# Finding the volume per atom that gives BaRe (CsCl type) a chosen pressure

The question here is at which volume per atom the pressure of BaRe (CsCl type) reaches 2.8 GPa, within 0.3 GPa. We answer it with PBEsol calculations in VASP. The list of possible settings is short: 23.154, 23.626, 23.627, 24.099, 25.809 and 29.776 Å³. Nothing outside that list can be run.

At 25.809 Å³, our first calculation comes out at -2.5 GPa. The value so far is too low. We know that a smaller volume means a higher pressure, so the next setting should be on the side this points to. That is 23.627 Å³, and it gives 1.9 GPa. A straight line through the last two runs reaches the target at about 23.181 Å³. The nearest setting we can use is 23.154 Å³, and it gives 4.2 GPa. A straight line through the two most recent points crosses the target at about 23.442 Å³. Running at the nearest setting, 23.626 Å³, gives 2.6 GPa. That is within the tolerance of the target, so the search ends here.